## Search among crystals of space group P4/mmm for a target maximum zone-centre phonon frequency without LO shift

Sought is the crystal among 14 crystals of space group P4/mmm with a maximum zone-centre phonon frequency without LO shift of 254.6 cm⁻¹, within 20.0 cm⁻¹. The maximum zone-centre phonon frequency without LO shift is calculated one candidate at a time with PET-OMAD-S in UPET. From previous calculations, the volume per atom is available for each candidate. These values are given below.

| candidate | volume per atom (Å³) |
|---|---|
| La6MgSi | 29.5 |
| NbRh | 15.3 |
| VGa | 13.5 |
| Y6SiPbC2 | 22.2 |
| TiNbAl2Ru4 | 14.0 |
| GaAlN2 | 8.9 |
| NaSc2CuTe4 | 24.7 |
| Cs3I2Br | 43.0 |
| Rb3I2Br | 38.7 |
| Ge5As3 | 19.1 |
| SnPbTeSe | 30.0 |
| K3I2Br | 35.4 |
| ZrHfGe2 | 19.5 |
| Be2PtRu | 10.8 |

For crystals of space group P4/mmm, earlier calculations indicate that the maximum zone-centre phonon frequency without LO shift is mostly lower where the volume per atom is larger. Candidates are selected with this in mind.

The search starts with Rb3I2Br, for which 97.4 cm⁻¹ is obtained. Too low. A smaller volume per atom is chosen next, that of La6MgSi (29.5 Å³), which yields 179.8 cm⁻¹. A straight line through the last two points meets the target at a volume per atom of about 21.1 Å³. The nearest remaining crystal is Y6SiPbC2 (22.2 Å³), which gives 508.9 cm⁻¹. Too high. A larger volume per atom is chosen next, that of NaSc2CuTe4 (24.7 Å³), which yields 254.3 cm⁻¹. The target of 254.6 cm⁻¹ is met by NaSc2CuTe4 at 254.3 cm⁻¹ after four runs.